Crystals of two elements screened for a target density

The question is this. Which of 12 crystals of two elements has a density of 7.27 g/cm³, within 0.30 g/cm³? The density is calculated for one candidate at a time, with PBE in the unnamed plane-wave code.

Below, the candidates appear with their known mean atomic mass.

| candidate | structure | mean atomic mass (u) |
|---|---|---|
| InAs2 | P6/mmm | 88.22 |
| NaH | WC type | 12.00 |
| Co2Si | P-62m | 48.65 |
| IrO | R-3m | 104.11 |
| KI | NiAs type | 83.00 |
| TiB4 | Pmmm | 18.22 |
| IrBi | wurtzite | 200.60 |
| TaIn2 | P6/mmm | 136.86 |
| MoS | CsCl type | 64.00 |
| RuSi | CsCl type | 64.58 |
| FeCo | CsCl type | 57.39 |
| MnIn3 | P6/mmm | 99.85 |

For crystals of two elements, earlier results indicate that the mean atomic mass and the density tend to rise together. This informs which candidate to try.

A first calculation, for FeCo, gives a density of 8.28 g/cm³. Too high. We move to a lower mean atomic mass and select Co2Si, with 48.65 u. There the value is 7.16 g/cm³. This is the crystal we were looking for.